Among 12 crystals that contain tantalum, the search looks for one with a volume per atom of 12.325 Å³ (within 0.300 Å³). Each candidate is calculated separately with PET-OMat-S in UPET 0.3.1. The following table shows the mean atomic mass of all candidates, known in advance.

| candidate | structure | mean atomic mass (u) |
|---|---|---|
| Ta2MnO6 | P4_2/mnm | 56.98 |
| TaMnB4 | Pmmm | 46.52 |
| TaInAs | C2 | 123.56 |
| Ta2Nb3P5 | C2/m | 79.55 |
| TiTaCo3Ru3 | P4mm | 88.60 |
| Ti2TaMoSi4 | Pmm2 | 60.62 |
| TaAlCoIr | P4mm | 114.77 |
| Ta3Nb5N8 | P3m1 | 69.96 |
| TaCrO4 | Cmmm | 49.49 |
| Ta3NbIr8 | P3m1 | 181.13 |
| Ta2Cr3CN4 | Amm2 | 58.59 |
| TaInO4 | P2/c | 59.96 |

Among crystals that contain tantalum, earlier results suggest that a higher mean atomic mass mostly goes with a larger volume per atom. The search uses this to choose the next candidate.

For the first candidate, TaCrO4, the calculation gives 11.286 Å³.

Too low, so the next choice is Ti2TaMoSi4, whose mean atomic mass is higher (60.62 u). The result is 15.068 Å³.

Drawing a straight line through the last two points gives a mean atomic mass of roughly 52.55 u for the target, and the nearest remaining candidate, Ta2MnO6 (56.98 u), yields 12.220 Å³.

This crystal fits the search, and no further candidates are needed.